Searching crystals of space group Imm2 that contain phosphorus for a chosen Debye temperature

Which of 9 crystals of space group Imm2 that contain phosphorus has a Debye temperature of 331.3 K, within 10.0 K? We calculated the Debye temperature one candidate at a time with LDA in VASP.

The volume per atom of every candidate is available from earlier calculations and is collected here.

```
candidate   volume per atom (Å³)
Ga3As2P                     21.2
B3SbAsP                     14.0
Al3PN2                      12.8
Al2Ga2InP5                  20.8
Al4GaP5                     20.1
GaIn2P3                     23.0
In2BAsP2                    20.3
Ga3SbAsP                    23.0
Al3As2P                     21.7
```

Among crystals of space group Imm2 that contain phosphorus, a larger volume per atom has mostly gone with a lower Debye temperature in earlier results, and this guides which candidate to try. Starting with B3SbAsP, we obtain 655.6 K. Too high, so a larger volume per atom was needed next. Al3As2P, with a volume per atom of 21.7 Å³, yields 425.6 K. The value is above the target, and the next candidate therefore has a larger volume per atom. For GaIn2P3, with 23.0 Å³, the result is 337.3 K. The target, 331.3 K, is thus matched within the tolerance, and the search ends with this crystal after three runs.